Films with (001) faces that contain sulfur screened for a target ionisation energy

This memo describes a search among 13 films with (001) faces that contain sulfur for a crystal whose ionisation energy is 4.57 eV, within 0.06 eV. Each candidate is calculated in turn with PBEsol in VASP.

The following table gives the mean nearest-neighbour distance of the candidates, based on earlier calculations.

<table>
<tr><th>candidate</th><th>crystal structure</th><th>film</th><th>mean nearest-neighbour distance (Å)</th></tr>
<tr><td>BaZrS3(001)</td><td>Pnma</td><td>6.9 Å</td><td>2.553</td></tr>
<tr><td>KSbS2(001)</td><td>C2/c</td><td>8.8 Å</td><td>2.604</td></tr>
<tr><td>Na2SO4(001)</td><td>Fddd</td><td>9.3 Å</td><td>1.728</td></tr>
<tr><td>CoSbS(001)</td><td>P2_13</td><td>8.6 Å</td><td>2.265</td></tr>
<tr><td>Pb4TeSe2S(001)</td><td>C2/m</td><td>14.2 Å</td><td>2.849</td></tr>
<tr><td>TaAgS3(001)</td><td>Pnma</td><td>18.4 Å</td><td>2.364</td></tr>
<tr><td>Na2S(001)</td><td>Pnma</td><td>16.6 Å</td><td>2.728</td></tr>
<tr><td>CdBiS2Cl(001)</td><td>Pnma</td><td>18.8 Å</td><td>2.575</td></tr>
<tr><td>SrS(001)</td><td>–</td><td>15 Å, Sr at the surface</td><td>2.960</td></tr>
<tr><td>La2SO6(001)</td><td>C2/c</td><td>4.0 Å</td><td>1.806</td></tr>
<tr><td>Cu4Au2S3(001)</td><td>–</td><td>8 Å, Au at the surface</td><td>2.253</td></tr>
<tr><td>MgS(001)</td><td>rock salt</td><td>12.9 Å</td><td>2.551</td></tr>
<tr><td>Ir2SbAsS2(001)</td><td>P2_1</td><td>11.8 Å</td><td>2.367</td></tr>
</table>

The selection is guided by a trend seen in earlier results for films with (001) faces that contain sulfur: a larger mean nearest-neighbour distance mostly comes with a lower ionisation energy.

The first candidate is Na2S(001), and its ionisation energy comes out at 3.94 eV.

That is too low. A candidate with a smaller mean nearest-neighbour distance is needed, so TaAgS3(001) (2.364 Å) comes next and gives 5.69 eV.

A straight line through the last two results puts the target at a mean nearest-neighbour distance of about 2.597 Å. Of the candidates left, KSbS2(001) comes nearest, at 2.604 Å, and it gives 4.58 eV.

The result lies within the tolerance, which makes this the crystal the search set out to find.